# Adjustment of thickness of a film with (001) faces to reach a target electron affinity in ZrO2 (I4_1/amd)

The aim is to determine at which thickness of a film with (001) faces the electron affinity of ZrO2 (I4_1/amd) reaches 2.81 eV, within 0.01 eV. This is addressed with calculations at the PBE level in GPAW. Calculations are available only at 8.1, 10.8, 13.5 and 16.2 Å.

A first calculation at 10.8 Å yields 2.78 eV. The value is lower than the target. To establish which way to proceed, a second calculation is performed at 8.1 Å, which yields 2.69 eV. The previous step proved to be in the wrong direction. The next run is placed on the other side, at 13.5 Å, and returns 2.81 eV. The result meets the target of 2.81 eV within the tolerance, so the search stops after three runs.